We have 11 films that contain magnesium and want one whose ionisation energy is 5.63 eV, give or take 0.10 eV. We calculate the ionisation energy for one candidate after another with PBE+D3(BJ) in GPAW. The structures we start from come out of an earlier relaxation with PBEsol, not with the method used here. Earlier calculations already give the band gap of each candidate, so we list them here.

| candidate | crystal structure | film | band gap (eV) |
|---|---|---|---|
| MgCdTe2(110) | I-42d | 9.1 Å | 2.0 |
| Mg4ZnO5(100) | – | 13 Å, Mg at the surface | 0.2 |
| MgGeAs2(010) | Pna2_1 | 4.2 Å | 1.3 |
| MgZn2CdS4(11-20) | P3m1 | 5.9 Å | 2.6 |
| KMgSb(10-10) | P6_3mc | 4.2 Å | 0.9 |
| MgZn2Te3(11-20) | P3m1 | 8.7 Å | 2.1 |
| Mg3H2Cl4(100) | – | 7 Å, Cl at the surface | 4.5 |
| MgTe(11-20) | wurtzite | 11.4 Å | 2.7 |
| MgO(10-10) | – | 14 Å, Mg at the surface | 2.9 |
| Mg2Sn(110) | antifluorite | 4.8 Å | 0.5 |
| MgZnHgTe3(11-20) | P3m1 | 9.0 Å | 1.5 |

If we look at earlier results for films that contain magnesium, a larger band gap mostly comes with a higher ionisation energy. We choose the next candidate with that in mind.

The first candidate is MgTe(11-20), which gives 5.86 eV. That is too high, so we pick a crystal with a smaller band gap: MgZn2CdS4(11-20), at 2.6 eV, which gives 6.13 eV. For MgZn2CdS4(11-20), the value drifts away from the target, which tells us band gap is not the only thing that counts. We carry on with the search. Since we're above the target, we try MgCdTe2(110), with its smaller band gap of 2.0 eV. It gives 5.59 eV. That is the one we want, so we stop the search after three runs.